**Setting the effective hole mass of Si2CSO (Cc) by adjustment of the strain along [010] under uniaxial stress**

To find the strain along [010] under uniaxial stress that brings the effective hole mass of Si2CSO (Cc) to 1.25 mₑ within 0.02 mₑ, a series of PBEsol calculations was run in VASP. Calculations are, however, available only at -2.4, -1.6, -0.8 and 0 %, so the answer must be drawn from these settings alone.

The calculation at 0 % returns 1.63 mₑ.

−0.8 % is taken next, because the first run, made at the outermost setting, returned a value that was too high and so left only one direction open. The value at −0.8 % is 1.41 mₑ.

Taking the last two results to lie on a straight line gives an estimate of about −1.38 %, and the run is made at the nearest available setting, −1.6 %. It gives 1.30 mₑ.

The direction was correct and the distance insufficient. A run at −2.4 %, further along, gives 1.26 mₑ.

The result lies within the tolerance, so no further runs are needed.